### Which of the crystals of three elements has the wanted minimum direct gap

I looked for a crystal among 14 crystals of three elements whose minimum direct gap is 1.81 eV, allowing 0.20 eV either way, using HSE06 in VASP on one candidate at a time. Before these calculations I relaxed the structures with PBEsol.

I already have the mean atomic mass for all candidates, as follows.

| candidate | mean atomic mass (u) |
|---|---|
| NaPF6 (Fm-3m) | 20.99 |
| GeSnO3 (cubic perovskite) | 47.87 |
| MgSc2S4 (spinel) | 34.64 |
| Al4SbAs3 (Pmm2) | 56.81 |
| InTlTe2 (I4/mcm) | 143.60 |
| NbSe2F (Amm2) | 67.46 |
| YGaN2 (R-3m) | 46.66 |
| LiSbSe2 (P3m1) | 71.66 |
| Al3P2N (I-4m2) | 26.15 |
| YAsO4 (I4_1/a) | 37.97 |
| InHO2 (Pmn2_1) | 36.96 |
| ScIn2N3 (P3m1) | 52.77 |
| TlCu7O4 (C2/m) | 59.43 |
| NaNbO3 (P4mm) | 32.78 |

In earlier results for crystals of three elements, the mean atomic mass and the minimum direct gap mostly move in opposite directions, with a higher mean atomic mass usually meaning a smaller minimum direct gap. This guides my choice.

My first calculation is for Al4SbAs3. The result is 1.58 eV. That is too low, so I take a crystal with a lower mean atomic mass: ScIn2N3, with 52.77 u. It gives 1.70 eV. The result is close enough to 1.81 eV, which makes this the crystal I was after.